For SnSb (P6/mmm), runs with PBEsol in VASP search for the pressure that brings the lattice parameter c to 6.0726 Å, within 0.0100 Å. Sampling is restricted to 0, 1.5, 3 and 6 GPa, with nothing in between.

The search begins at 0 GPa, with a result of 6.1083 Å. Next is 1.5 GPa, chosen because pressure usually shortens the lattice parameters and the value so far is too high. It gives 6.0506 Å. Between 0 GPa and 1.5 GPa lies the target, 6.0726 Å, but neither of these neighbouring settings comes within the tolerance. 1.5 GPa gives the closest result, 6.0506 Å. Interpolating linearly between the two results gives an estimate of about 0.9 GPa.